ZrSiO4 (I4_1/amd): finding the biaxial strain in the (100) plane that gives a chosen mean nearest-neighbour distance

I looked for the biaxial strain in the (100) plane at which the mean nearest-neighbour distance of ZrSiO4 (I4_1/amd) hits 1.725 Å (tolerance 0.001 Å), using PBE in VASP. Runs are only available at -1.5, 0, +1.5 and +3 %.

Starting at +3 %: 1.737 Å. Stretching a crystal usually moves its atoms apart. With the current value too high, that points to +1.5 %, and the run there gives 1.731 Å. Drawing a straight line through the last two results gives about 0.0 %. At 0 %, the closest setting, the result is 1.725 Å. Close enough to 1.725 Å, so that ends the search after three runs.